Using UPET with PET-OMat-S, we determine the pressure at which the change in volume per atom of GaInTeS (Fmmm) comes to -10.0 %, allowing a tolerance of 0.4 %. Runs are limited to 1, 2, 3 and 4 GPa, and no intermediate settings are available.

Starting at 2 GPa, we obtain -7.5 %.

Because this is above the target and one run cannot show the trend, a second run at 1 GPa is needed. It yields -4.2 %.

A linear estimate from the last two results places the target near 2.8 GPa. We therefore run at 3 GPa, the closest available setting, and obtain -10.2 %.

With this, the target of -10.0 % is met within the tolerance, and the search stops here.